# Density of Ga3InSb4 (Pm) as a function of strain along [001] under uniaxial stress

Which strain along [001] under uniaxial stress brings the density of Ga3InSb4 (Pm) to 5.33 g/cm³? We accept results within 0.01 g/cm³. Each run is done with SIESTA 5.4.2 at the PBE level. Runs are only possible at -4.5, -3, -1.5 and 0 %.

We start at -4.5 %. The result is 5.37 g/cm³. The search stands at a value that is too high. It is known that stretching a crystal usually lowers its density. Following that, the next setting is -1.5 %. It gives 5.28 g/cm³. A straight line through the last two runs reaches the target at about -3.2 %. The nearest available setting is -3 %, which gives 5.33 g/cm³. That is within the tolerance of the target. The search ends here.